# Choice of biaxial strain in the (110) plane for a set density of LuRu3C (Pm-3m)

Which biaxial strain in the (110) plane gives LuRu3C (Pm-3m) a density of 11.55 g/cm³? The tolerance is 0.04 g/cm³. Runs with r2SCAN in VASP settle this. Only the settings -2.4, -1.2, 0, +1.2 and +2.4 % are available for runs.

Run one is at +2.4 %. It gives 11.34 g/cm³. The result up to now is too low. The relevant fact is that stretching a crystal usually lowers its density. This points toward 0 %. At 0 % the value is 11.71 g/cm³. A straight line through the two latest points reaches the target at roughly +1.0 %. The setting +1.2 % comes closest. The run there gives 11.53 g/cm³. The result matches the target of 11.55 g/cm³ within the tolerance. The search stops after three runs.